We look for a crystal with a surface energy of 0.57 J/m², give or take 0.06 J/m², among 10 films with (100) faces. The calculations use PET-OMAD-S+D3(BJ) in UPET and are done for one candidate at a time. Before the search, we gather the mean nearest-neighbour distance of each candidate from earlier calculations into a table.

\begin{tabular}{lrrr}
\hline
candidate & crystal structure & film & mean nearest-neighbour distance (Å) \\
\hline
Zn3Hg2Te5(100) & I-4m2 & 8.8 Å & 2.629 \\
ZnCdF4(100) & Cmmm & 13.9 Å & 2.043 \\
Mg2Sn3O8(100) & C2/m & 14.8 Å & 2.007 \\
Mg3Zn2HgO6(100) & C2 & 4.9 Å & 1.907 \\
Sc5InN6(100) & C2/m & 6.8 Å & 2.201 \\
Na3VO4(100) & I-42m & 5.0 Å & 1.876 \\
Sc3Ga2N5(100) & C2/m & 4.5 Å & 1.970 \\
Mg4CdS5(100) & I-4m2 & 6.0 Å & 2.392 \\
Al4GaP5(100) & Imm2 & 3.9 Å & 2.290 \\
Sc2GeTe2Se2(100) & Imm2 & 14.0 Å & 2.643 \\
\hline
\end{tabular}

Earlier calculations on films with (100) faces show that the surface energy mostly decreases as the mean nearest-neighbour distance increases. This rule, which we apply only to films with (100) faces, guides the choice.

1. The first candidate is Sc3Ga2N5(100), and its surface energy comes out as 3.48 J/m².
2. Too high. We therefore choose Sc2GeTe2Se2(100), whose mean nearest-neighbour distance is larger (2.643 Å), and find 0.58 J/m².

We have found the crystal we were looking for, which ends the search.